# Searching among films that contain sodium for a chosen ionisation energy

The question here is which of 9 films that contain sodium has an ionisation energy of 3.3 eV, within 0.1 eV. The ionisation energy is calculated with PBE in SIESTA, one candidate at a time. For each candidate the band gap is already known from earlier calculations. These values are collected below.

| candidate | crystal structure | film | band gap (eV) |
|---|---|---|---|
| NaLiSi4N6(110) | – | 9 Å, Na at the surface | 3.311 |
| NaYO2(11-20) | R-3m | 6.8 Å | 2.884 |
| NaS(10-10) | P-62m | 17.6 Å | 0.226 |
| Na3Ag2F5(010) | Immm | 7.3 Å | 1.574 |
| Na2MnCl4(010) | Pbam | 6.0 Å | 2.208 |
| Na2Li8O5(111) | – | 13 Å, Na at the surface | 0.605 |
| Na2O(111) | antifluorite | 16.0 Å | 1.740 |
| Na2HgO2(110) | I4/mmm | 4.9 Å | 1.924 |
| Na4SnS4(001) | P-42_1c | 10.5 Å | 2.104 |

In earlier results for films that contain sodium, the band gap and the ionisation energy mostly rise together, those with a larger band gap having a higher ionisation energy. We follow this trend in choosing.

A first calculation for Na2MnCl4(010) yields an ionisation energy of 5.5 eV. The result is too high. Following the rule of thumb, we pick Na2Li8O5(111), which has a smaller band gap of 0.605 eV, and obtain 1.0 eV. Following a straight line through the previous two results leads to a band gap of about 1.424 eV, so the next candidate is Na3Ag2F5(010), at 1.574 eV. It gives 4.8 eV. A search of this kind can end without a result, and this one did. The rule that steered the search, together with the values already obtained, places the wanted band gap between 0.605 eV and 1.574 eV. None of the remaining candidates lies in that interval, and the closest result, 4.8 eV, belonged to Na3Ag2F5(010).